# Finding a crystal with a chosen formation energy among crystals of space group Cmcm that contain selenium

In this exercise we search among 8 crystals of space group Cmcm that contain selenium for one whose formation energy is -0.0904 eV/atom within 0.0200 eV/atom. Each candidate is calculated in turn with PET-OMat-S in UPET 0.3.1.

Earlier calculations give the mean nearest-neighbour distance of each candidate, as listed in the table below.

| candidate | mean nearest-neighbour distance (Å) |
|---|---|
| FeHSe2 | 2.078 |
| BiSbSe4 | 2.562 |
| CrHSe2 | 2.150 |
| MgMn2Se3 | 2.730 |
| VBiSe4 | 2.361 |
| CoHSe2 | 2.072 |
| Zr3Te2Se | 2.830 |
| Ga2Tl2Te3Se | 2.790 |

For crystals of space group Cmcm that contain selenium, earlier results indicate that mean nearest-neighbour distance and formation energy mostly run against each other. A larger mean nearest-neighbour distance tends to mean a smaller value of formation energy, and we let this steer the search.

We start with VBiSe4, for which the calculation gives -0.3487 eV/atom. Since the result is too low, we choose FeHSe2, whose mean nearest-neighbour distance of 2.078 Å is smaller. The calculation gives -0.0600 eV/atom. Since the result is too high, we choose CrHSe2, whose mean nearest-neighbour distance of 2.150 Å is larger. The calculation gives -0.2866 eV/atom. Having completed three runs, we can state the outcome of the exercise. The rule of the search, read against the results obtained, requires a mean nearest-neighbour distance between 2.078 Å and 2.150 Å if the crystal is to reach -0.0904 eV/atom. Since none of the remaining candidates has a mean nearest-neighbour distance in that range, the search stops here without a match, the nearest result being -0.0600 eV/atom for FeHSe2.